### Which of the crystals that contain gallium has the wanted elastic constant C33

The search covers 14 crystals that contain gallium, looking for an elastic constant C33 of 86.48 GPa give or take 10.00 GPa. Each candidate is calculated in turn, with MACE-MPA-0 in MACE.

The mean nearest-neighbour distance of every candidate is already known from earlier calculations. The values are these.

\begin{tabular}{lrr}
\hline
candidate & structure & mean nearest-neighbour distance (Å) \\
\hline
Al3Ga5As4P4 & R3m & 2.419 \\
Al7GaAu4 & R3m & 2.621 \\
AlGa2PN2 & P3m1 & 2.019 \\
GaAlN2 & P3m1 & 1.922 \\
V3Ga2Fe3C2 & P-4m2 & 2.074 \\
GaIn3Sb4 & R3m & 2.796 \\
Ga4C3 & R-3m & 2.017 \\
Ga2BP3 & P3m1 & 2.180 \\
Al2GaSbAs2N2 & P3m1 & 2.121 \\
Al2Ga3InN6 & P-4m2 & 1.957 \\
AlGa3O6 & R3 & 1.922 \\
Ba2TaGaO6 & P4/mmm & 2.166 \\
LiGaPb2O6 & P-31m & 2.087 \\
ScGaBi2O6 & R-3 & 2.112 \\
\hline
\end{tabular}

Among crystals that contain gallium, a larger mean nearest-neighbour distance has mostly gone with a lower elastic constant C33 in earlier results. The search uses this as a guide, within crystals that contain gallium.

For Ba2TaGaO6, the first candidate, the elastic constant C33 is 181.78 GPa. Since the value is too high, Al3Ga5As4P4 is chosen for its larger mean nearest-neighbour distance of 2.419 Å. Its result is 147.07 GPa. Above the target, so the search moves to a larger mean nearest-neighbour distance. Al7GaAu4, with 2.621 Å, gives 169.39 GPa. Al7GaAu4 does not follow the guide: its result is further off. Mean nearest-neighbour distance alone does not decide the matter, and the search continues. Since the value is too high, GaIn3Sb4 is chosen for its larger mean nearest-neighbour distance of 2.796 Å. Its result is 80.69 GPa. The answer is GaIn3Sb4, at 80.69 GPa. Four runs were needed.